Among 8 films that contain tin, the search is for a crystal with an ionisation energy of 7.51 eV, allowing 0.10 eV. Each candidate's ionisation energy is computed in turn with LAK in VASP. The crystal structures used here had previously been relaxed with r2SCAN.

The table below lists the candidates together with their band gap, as obtained in earlier calculations.

<table>
<tr><th>candidate</th><th>crystal structure</th><th>film</th><th>band gap (eV)</th></tr>
<tr><td>Si3Sn(11-20)</td><td>P3m1</td><td>10.0 Å, H-capped</td><td>1.6</td></tr>
<tr><td>SnO2(001)</td><td>Pbcn</td><td>7.9 Å</td><td>1.2</td></tr>
<tr><td>Ge2SnO6(001)</td><td>C2/c</td><td>10.6 Å</td><td>1.9</td></tr>
<tr><td>Si2Ge3Sn(010)</td><td>Imm2</td><td>12.1 Å, H-capped</td><td>1.1</td></tr>
<tr><td>PtSnSe(001)</td><td>P2_13</td><td>12.7 Å</td><td>0.7</td></tr>
<tr><td>SnSe(001)</td><td>rock salt</td><td>12.0 Å</td><td>1.1</td></tr>
<tr><td>HfSnO4(100)</td><td>Cmmm</td><td>6.8 Å</td><td>2.4</td></tr>
<tr><td>SnPbTe2(110)</td><td>P4/mmm</td><td>12.7 Å</td><td>0.7</td></tr>
</table>

In films that contain tin, as earlier calculations show, a larger band gap mostly coincides with a higher ionisation energy. The search takes this tendency as its guide.

For PtSnSe(001), the first crystal examined, the result is 5.15 eV.

Too low, then. Moving to a larger band gap leads to Si3Sn(11-20) (1.6 eV), for which the calculation returns 4.75 eV.

The result for Si3Sn(11-20) moved away from the target, against the rule of thumb, so the band gap is evidently not all that counts. The search continues. With the value below the target, HfSnO4(100) is chosen for its larger band gap of 2.4 eV. Its result is 8.02 eV.

With the value above the target, Ge2SnO6(001) is chosen for its smaller band gap of 1.9 eV. Its result is 7.53 eV.

This crystal fulfils the requirement, and no further candidates need to be examined.